Choosing the biaxial strain in the (0001) plane for a set maximum zone-centre phonon frequency without LO shift in HfSe2 (CdI2 type)

The task is to find the biaxial strain in the (0001) plane at which HfSe2 (CdI2 type) has a maximum zone-centre phonon frequency without LO shift of 223.4 cm⁻¹, within 0.9 cm⁻¹. The calculations use optB86b-vdW in VASP. Runs are possible only at -4.5, -3, -1.5 and 0 %.

The first run, at 0 %, gives 215.9 cm⁻¹.

At the extreme setting of the first run, the value is too low. This leaves settings on one side only. The search moves to −1.5 %. It gives 223.2 cm⁻¹.

The result is close enough to the target. No further runs are needed.